### Mean nearest-neighbour distance of LiAl (Fd-3m) as a function of biaxial strain in the (001) plane

The biaxial strain in the (001) plane at which LiAl (Fd-3m) attains a mean nearest-neighbour distance of 2.771 Å, within 0.001 Å, is sought through calculations with revPBE in SIESTA 5.4.2. The runs are restricted to -1.5, -0.75, 0, +0.75 and +1.5 %.

The first run, at +0.75 %, gives 2.778 Å. The value so far is too high. Since stretching a crystal usually moves its atoms apart, the next run uses 0 %, which gives 2.771 Å. As this lies within the tolerance, no further runs are needed. The search took two runs.